Of 10 crystals that contain molybdenum, one was sought with a volume per atom of 15.541 Å³, within 0.200 Å³. The volume per atom was calculated candidate by candidate, using SevenNet-0 in SevenNet. Listed below is the mean atomic mass of each candidate, known in advance.

| candidate | structure | mean atomic mass (u) |
|---|---|---|
| W2MoSi4Ge2 | Fmm2 | 80 |
| Zr2TiMoSi8 | P2 | 46 |
| Re2WMo5 | P-4m2 | 130 |
| TaMoN2 | Imm2 | 76 |
| WMo2 | Fmmm | 125 |
| CoMo15 | Pm-3m | 94 |
| Pd7PtMo4 | C2 | 110 |
| Hf2TiMoSi8 | P2 | 60 |
| HfNiMo | Imma | 111 |
| ZrRuMo4N6 | P3m1 | 55 |

The next candidate was chosen using earlier results for crystals that contain molybdenum, in which a higher mean atomic mass mostly came with a larger volume per atom. First candidate: HfNiMo. Its volume per atom came out as 16.079 Å³. Above target, so the search went to CoMo15, whose mean atomic mass of 94 u is lower. Result: 15.620 Å³. Its result lay within the tolerance, so this was the crystal looked for. The search ended after two runs.